The search described below seeks the pressure at which Ti3WSi4 (Pmm2) has a change in volume per atom of -3.9 %, within 0.2 %, with every run done with PBEsol in VASP. Runs are available at 2, 4, 6 and 8 GPa and at no other settings, which means the setting in question can only be one of these.

The search begins at 4 GPa, where the result is -2.4 %. This is too high, and since one run alone does not show which way to go, a second run is made at 2 GPa, giving -1.2 %. A linear estimate from the last two results places the target near 6.5 GPa. The closest setting available is 6 GPa, where the value is -3.5 %. Since the step was in the right direction yet too small, the next setting, 8 GPa, lies further on. It gives -4.5 %. The search ended without a setting inside the tolerance. Between the neighbouring settings 6 GPa and 8 GPa, the results bracket -3.9 %, yet both miss it by too much. The closest is 6 GPa with -3.5 %, while linear interpolation places the target near 6.8 GPa.